## Finding the shear strain between [0001] and [1-100] that gives WN (wurtzite) the wanted Fermi velocity

The question for this entry: at which shear strain between [0001] and [1-100] does the Fermi velocity of WN (wurtzite) reach 4.121 ×10⁵ m/s, within 0.020 ×10⁵ m/s? We answer it with r2SCAN calculations in VASP 6.6.1. The setup allows runs at 0, +1.5, +3 and +4.5 % and at nothing in between.

A first calculation at +4.5 % yields 3.820 ×10⁵ m/s.

With the first run at an end of the range and its value too low, there is just one side left to search. Next in line is +3 %, giving 3.927 ×10⁵ m/s.

From the last two runs, a straight line predicts the target at roughly +0.3 %. The nearest setting on offer is 0 %. It yields 4.120 ×10⁵ m/s.

The result lies within the tolerance, and we stop the search at this point.

The table below collects every run mentioned so far, kept in the order it was carried out.

```
strain (%)  mean Fermi velocity (×10⁵ m/s)
4.5                                  3.820
3                                    3.927
0                                    4.120
```